Target: an electron affinity of 3.608 eV for SrS3 (Aea2), to within 0.002 eV, by varying the thickness of a film with (100) faces. Calculations were done with LDA in VASP. The geometries used here come from an earlier relaxation with HSE06. The settings open to us are limited to 6.7, 10.1, 13.5 and 16.9 Å.

The run at 10.1 Å comes out at 3.696 eV. That is too high, and one run does not show which way to go, so we tried 16.9 Å next, which gives 3.608 eV. This is close enough to 3.608 eV, and the search ends after two runs.